Target: an effective electron mass of 0.049 mₑ, within 0.010 mₑ. Candidates: 12 crystals that contain tellurium. Method: LDA in VASP, one candidate per run. Values of band gap for each candidate, from earlier calculations, are listed below.

```json
[
  {"candidate": "Zn5CdTe3Se3 (Cm)", "band gap (eV)": 0.6},
  {"candidate": "Cd4Te2SeS (Pmm2)", "band gap (eV)": 0.4},
  {"candidate": "MgTe (zinc blende)", "band gap (eV)": 2.4},
  {"candidate": "AlInCu2Te4 (I-4)", "band gap (eV)": 0.6},
  {"candidate": "Mg6Te4SeS (P3)", "band gap (eV)": 1.9},
  {"candidate": "Mg2Hg2Te2SeS (Pmm2)", "band gap (eV)": 0.4},
  {"candidate": "ZnTe (zinc blende)", "band gap (eV)": 1.3},
  {"candidate": "Zn3Te2Se (I-4m2)", "band gap (eV)": 1.0},
  {"candidate": "Zn3Be2Te4Se (Imm2)", "band gap (eV)": 1.5},
  {"candidate": "Mg3TeS2 (P3m1)", "band gap (eV)": 1.2},
  {"candidate": "Zn4Te3Se (P-43m)", "band gap (eV)": 1.0},
  {"candidate": "CsYTe2 (R-3m)", "band gap (eV)": 1.0}
]
```

The selection uses a trend from earlier results for crystals that contain tellurium: where the band gap is larger, the effective electron mass is mostly larger.

First run: Zn3Be2Te4Se, with an effective electron mass of 0.382 mₑ.

The result exceeds the target. The next candidate has a smaller band gap: Cd4Te2SeS (0.4 eV), which gives 0.047 mₑ.

This is the required crystal. The search is complete after two runs.